Which of 13 crystals that contain tin has a transverse speed of sound of 2.798 km/s, within 0.100 km/s? Candidates are calculated one by one with MACE-MPA-0 in MACE 0.3.16.

Known from earlier calculations, the volume per atom values of the candidates are as follows.

```
candidate     structure  volume per atom (Å³)
Mg6SnO7            R-3m                10.551
Zr2GeSnO8         I-42m                11.272
HfSiGeSnO8          P-1                10.652
Si2GeSnO8          Immm                 9.564
Si2GeSnO8          Cmmm                 9.539
RuOs3GeSn3           P1                16.749
Si6SnC            P-42m                18.769
In2CuSn2           C2/c                24.140
MgZnSnO4           Imma                11.795
Si11Sn             P3m1                21.647
CuAuSnBi           P2/m                22.866
Mn2Cu4PtSnS8       Amm2                19.552
HfGe2SnO8          C222                12.629
```

Among crystals that contain tin, those with a larger volume per atom mostly have a lower transverse speed of sound, according to earlier results. The choice follows that. Starting with HfSiGeSnO8 gives 4.111 km/s. The last result is above the target, so the search moves to a larger volume per atom. Si6SnC, with 18.769 Å³, gives 2.809 km/s. At 2.809 km/s, Si6SnC is close enough to 2.798 km/s. This took two runs in all.